We seek the pressure at which InNi2 (P6_3/mmc) has a lattice parameter c of 5.15 Å. A deviation of 0.01 Å is accepted. The lattice parameter c is calculated with PBE, using VASP 6.6.1. Runs are possible at 0, 4, 8, 12 and 16 GPa, and at no other setting.

We begin at 0 GPa. The result is 5.26 Å. The current value is too high. We recall that pressure usually shortens the lattice parameters. This points to 8 GPa as the next setting, and the calculation gives 5.15 Å. This is within the tolerance. No further run is needed.